The task: find the share of Si replaced by Ge at which the density of NiSi2 (fluorite) comes to 5.4 g/cm³, within 0.2 g/cm³. The runs use LDA in Quantum ESPRESSO. Only a limited set of settings is available. It consists of 0, 37.5, 50, 75 and 100 %.

The search begins at 75 %, with a result of 7.0 g/cm³. The result is too high. One run says nothing about direction. So 50 % is tried. The result is 6.4 g/cm³. The linear estimate from the last two runs is 8 %. Nearest to that is 0 %, which gives 5.0 g/cm³. The target lies between the results at 0 % and 50 %. So 37.5 %, between the two, comes next. It gives 6.1 g/cm³. Between 0 % and 37.5 % lies the target, 5.4 g/cm³. These two settings are neighbours. Yet neither result is within the tolerance. The nearer one is 0 %, giving 5.0 g/cm³. Drawing a straight line between them, the target is reached at about 14 %.

Below, the same runs are shown as a table, from first to last.

```
share replaced (%)  density (g/cm³)
75                              7.0
50                              6.4
0                               5.0
37.5                            6.1
```